### Screening crystals of four elements for a wanted effective electron mass

We want to find, among 12 crystals of four elements, one with an effective electron mass of 0.93 mₑ (within 0.03 mₑ). Each candidate is calculated in turn using optB88-vdW in SIESTA 5.4.2. The table below lists the band gap of each candidate, as known from earlier calculations.

| candidate | structure | band gap (eV) |
|---|---|---|
| Ga3InSeS3 | P3m1 | 0.809 |
| KLaZr2O6 | P4/mmm | 3.008 |
| GaBiTeSe2 | Cm | 0.369 |
| Sc2Te2ICl | P3m1 | 1.041 |
| Rb2Pt3Se2S2 | Cmmm | 0.994 |
| Bi4Te3Se2S | Pm | 0.569 |
| KLaHf2O6 | Pmm2 | 3.459 |
| Y2TiPbO6 | R32 | 1.419 |
| CdAgAsS3 | Cc | 1.260 |
| Ba2NbBiO6 | I4/m | 2.335 |
| Ga3InSe2S2 | P3m1 | 0.655 |
| BaCa2Sn3O9 | P4/mmm | 0.497 |

Earlier results show that, for crystals of four elements, those with a larger band gap mostly have a larger effective electron mass. The choice of candidates follows this.

Starting with GaBiTeSe2, the calculated effective electron mass is 0.32 mₑ. This is too low. Going to a larger band gap leads to Y2TiPbO6, at 1.419 eV, which gives 2.32 mₑ. A straight line through the last two results puts the target at a band gap of about 0.689 eV. Of the remaining candidates, Ga3InSe2S2 is closest, at 0.655 eV, and it gives 0.11 mₑ. From a straight line through the two most recent results, the target should sit at a band gap of about 0.938 eV. The best match left is Rb2Pt3Se2S2 at 0.994 eV, giving 0.78 mₑ. Drawing a straight line through the last two points, the target corresponds to a band gap near 1.070 eV. The nearest remaining crystal is Sc2Te2ICl (1.041 eV), which gives 0.93 mₑ. That does it: Sc2Te2ICl gives 0.93 mₑ, close enough to 0.93 mₑ. The search took five runs.